To locate the biaxial strain in the (010) plane that brings the effective hole mass of V2CdO6 (C2/m) to 1.080 mₑ (tolerance 0.008 mₑ), we carried out a series of PBEsol calculations with Quantum ESPRESSO. Calculations are available only at the following settings: 0, +1, +2 and +3 %.

The search started at +1 % with a result of 1.127 mₑ. This lies above the target. A second run at +3 %, needed to determine the direction of change, yields 1.248 mₑ. A straight line through the last two runs reaches the target at about +0.2 %. The nearest available setting, 0 %, gives 1.086 mₑ. The tolerance is thus satisfied, and the search terminates after three runs.